This section determines the pressure for which Sr2HfSnO6 (Fm-3m) has a band gap of 4.161 eV, with a tolerance of 0.020 eV. The calculations were done with the unnamed plane-wave code at the PBE level. Calculations are available only at the following settings: 0, 2, 4 and 6 GPa.

Run 1 at 0 GPa gives 3.782 eV. Because the first run was made at an end setting and gave a value below the target, the search can continue on one side only. The next run uses 2 GPa and gives 3.918 eV. The linear estimate is 5.6 GPa. The next run is therefore at 6 GPa, and it gives 4.170 eV. This is within the tolerance, and the search ends.

The runs described above are listed below in the order in which they were performed.

| pressure (GPa) | band gap (eV) |
|---|---|
| 0 | 3.782 |
| 2 | 3.918 |
| 6 | 4.170 |